**Search for a target minimum optical phonon frequency in a set of crystals of space group P3m1 that contain chlorine**

This brief records a search among 8 crystals of space group P3m1 that contain chlorine for a minimum optical phonon frequency of 99 cm⁻¹ (tolerance 3 cm⁻¹). Each candidate is calculated in turn with CP2K 2026.2 at the LDA level.

Each candidate is listed below together with its known mean atomic mass.

```
candidate  mean atomic mass (u)
Ca2BiCl                      81
InAgAsCl                     83
CuBiSbCl                    107
Ca2PCl                       37
CuAsPCl                      51
CuSbPCl                      63
Ca2AsCl                      48
TiAsCl                       53
```

The selection is guided by a trend seen in earlier results for crystals of space group P3m1 that contain chlorine: those with a higher mean atomic mass tend to have a lower minimum optical phonon frequency.

CuSbPCl is calculated first. Its minimum optical phonon frequency is 40 cm⁻¹. Being too low, the last result points to a lower mean atomic mass. Ca2PCl, with 37 u, is calculated next and gives 107 cm⁻¹. The straight line through the two most recent results reaches the target near a mean atomic mass of 40 u. Ca2AsCl, with 48 u, is the closest candidate left. Its result is 99 cm⁻¹. This crystal therefore meets the requirement, and the search concludes after three runs.